The aim of this series of runs is to find the biaxial strain in the (100) plane at which the density of GaSbTeSe2 (Cm) reaches 6.263 g/cm³, within 0.004 g/cm³. Each run is a PBE+D3(BJ) calculation in VASP. The settings available for runs are -1.5, -1, -0.5 and 0 %, and each run uses exactly one of them.

A first calculation at 0 % returns 6.207 g/cm³. The value so far was too low, and since stretching a crystal usually lowers its density, the search moved to -0.5 %, which gave 6.234 g/cm³. Drawing a straight line through the two most recent results puts the target at about -1.04 %. The closest setting that can be used is -1 %, which gives 6.261 g/cm³. That result lies close enough to the target of 6.263 g/cm³, and no further runs were needed.

For reference, the following table gives each of these runs in the sequence in which they were performed.

| strain (%) | density (g/cm³) |
|---|---|
| 0 | 6.207 |
| -0.5 | 6.234 |
| -1 | 6.261 |